We now ask at which strain along [001] under uniaxial stress the transverse strain of Fe5Co2Ni2Pd (P4/mmm) reaches -0.67 %, to within 0.06 %, and we answer this with calculations using PBE in VASP. Here the choice is limited: a run can be performed at -1.5, -0.75, +0.75 and +1.5 %, and at no other setting.

We begin at -0.75 %, where the calculation yields 0.30 %.

We know that a crystal that is stretched in one direction usually shrinks across it. With the current value too high, this points us toward +1.5 %, and the run there gives -0.64 %.

Since this is within the tolerance of the target, the search ends at this point.